# Matching a required effective electron mass across crystals of four elements

Among 10 crystals of four elements, the crystal with an effective electron mass of 0.47 mₑ, within 0.03 mₑ, was searched for by calculating candidates individually with AM05 in VASP 6.6.1. The geometries were taken from earlier relaxations performed with PBEsol. The table below gives the minimum direct gap of every candidate as known from previous calculations.

```
candidate,structure,minimum direct gap (eV)
Cs2Ca2BrCl5,Cmmm,5.197
ScAl2GaN4,P3m1,2.967
Sr2NbSbO6,I4/m,1.180
RbLaHf2S6,P4/mmm,0.713
Li2WSnO6,P4/m,2.505
HfTi2Pb3O9,Cmmm,2.095
BaSrZr2O6,Amm2,3.505
LaYAl2O6,R32,4.615
CaH12Cl2O6,P321,5.245
Ga4InAs2P3,R3m,0.819
```

Earlier data for crystals of four elements suggest that the minimum direct gap and the effective electron mass vary together: where the minimum direct gap is larger, the effective electron mass is mostly larger as well. The choice of candidates followed this pattern. The search started with BaSrZr2O6, yielding 0.53 mₑ. The result lies above the target. The next candidate, ScAl2GaN4, has a smaller minimum direct gap (2.967 eV) and gave 0.92 mₑ. The calculation for ScAl2GaN4 moved the result in the wrong direction, showing that other factors besides the minimum direct gap play a part. The search went on. With the result above the target, the search moved to Ga4InAs2P3, whose minimum direct gap is smaller at 0.819 eV, and obtained 0.07 mₑ. Joining the last two results by a straight line gives a minimum direct gap of approximately 1.830 eV for the target. The candidate nearest to this, HfTi2Pb3O9 (2.095 eV), returned 0.71 mₑ. A linear estimate based on the two latest results puts the target near a minimum direct gap of 1.617 eV. The nearest remaining candidate is Sr2NbSbO6, with 1.180 eV, which yielded 0.47 mₑ. This crystal thus satisfies the target of 0.47 mₑ and concludes the search.